### Strain along [0001] under uniaxial stress as a means of setting the uniaxial stress of Cd2AsCl (P3m1)

For Cd2AsCl (P3m1), the question is which strain along [0001] under uniaxial stress brings the uniaxial stress to -0.508 GPa, within 0.050 GPa. This is answered by calculations with PBEsol in VASP. Runs are limited to -2, -1, +1 and +2 %, and no intermediate settings are available.

The first run, at +2 %, gives 0.490 GPa. Physically, more stretching needs more tensile stress. As the value so far is too high, the next run was made with -1 %, which yields -0.257 GPa. A linear estimate from the last two results places the target near -2.0 %. We therefore run at -2 %, the closest available setting, and obtain -0.490 GPa. With this, the target of -0.508 GPa is met within the tolerance, and the search stops here.

A summary of these runs, in the order in which they were performed, is given in the following table.

| strain (%) | uniaxial stress (GPa) |
|---|---|
| 2 | 0.490 |
| -1 | -0.257 |
| -2 | -0.490 |